## Selecting a crystal by band gap from crystals that contain gallium

To find which of 13 crystals that contain gallium has a band gap of 0.67 eV within 0.09 eV, I calculated the candidates one by one using Quantum ESPRESSO at the PBEsol level. The following table gives the known mean atomic mass for every candidate.

```
candidate    structure  mean atomic mass (u)
AlGa5In2P8        P3m1                    53
GaCuO2            P3m1                    41
GaInBi2O6        P-6m2                    70
Al2GaIn2As5         Pm                    73
Be2GaCo4Ge        R-3m                    50
Al3GaAs2P2         R3m                    45
GaInN2          P4/mmm                    53
CrGaP            P-62m                    51
Al2Ga3BN6           Cm                    30
GaIn3As4          P3m1                    89
ScGaN2             R3m                    36
AlGaCu2O4         P2/m                    36
Ga3In2As2N3         C2                    63
```

For crystals that contain gallium, earlier results indicate that the band gap is mostly smaller where the mean atomic mass is higher. I chose the candidates accordingly.

I began with Al3GaAs2P2, which gave 1.16 eV.

As the result was above the target, the next candidate needed a higher mean atomic mass. AlGa5In2P8, with 53 u, gave 0.67 eV.

With this result inside the tolerance, this crystal is the one sought, found after two runs.